**Finding the biaxial strain in the (001) plane that gives LaDyNi2C4 (Amm2) a target volume per atom**

Which biaxial strain in the (001) plane brings the volume per atom of LaDyNi2C4 (Amm2) to 12.80 Å³, within 0.03 Å³? The answer is sought with PBEsol in the unnamed code. Calculations are available only at the following settings: -1.2, 0, +1.2 and +2.4 %.

The first run, at 0 %, gives 12.60 Å³.

The value so far is too low. Since stretching a crystal usually gives it more volume, the next run moves to +1.2 %, which gives 12.79 Å³. The search is complete, since the result now meets the target of 12.80 Å³ within the tolerance. It used two runs.